Selecting from crystals of space group C2/m by Young's modulus

The task: find one of 11 crystals of space group C2/m whose Young's modulus is 168 GPa, within 5 GPa. We calculate candidates one by one with SevenNet-l3i5+D3(BJ) in SevenNet. Earlier work gives us the formation energy for all candidates. The table collects them.

| candidate | formation energy (eV/atom) |
|---|---|
| Hg3Bi2S2Cl8 | -0.8464 |
| Cd3Bi2S2Cl8 | -0.9864 |
| LiBiCl4 | -1.3697 |
| Sn3Se2S4 | -0.4793 |
| Mg2In2O5 | -2.0740 |
| Sb2Se5 | -0.0638 |
| MgHfTiO5 | -3.1849 |
| LaTaSn2O6 | -2.3496 |
| AlInCu2O4 | -1.5690 |
| In4GeO8 | -1.5570 |
| Zn3Bi2S2Cl8 | -0.9821 |

Earlier data on crystals of space group C2/m show a trend. Those with a higher formation energy mostly have a lower Young's modulus. We let this trend guide the search.

Candidate one is Sb2Se5. The calculation gives 24 GPa.

We need a higher value, so we move to a lower formation energy. Mg2In2O5 has -2.0740 eV/atom and gives 154 GPa.

A straight line through the last two results puts the target at a formation energy of about -2.2905 eV/atom. LaTaSn2O6 comes nearest among those left, with -2.3496 eV/atom. It gives 110 GPa.

Against expectation, LaTaSn2O6 takes us further from the target. Other factors besides the formation energy matter. We keep searching. We need a higher value, so we move to a lower formation energy. MgHfTiO5 has -3.1849 eV/atom and gives 166 GPa.

So this crystal is the one we want. The search ends.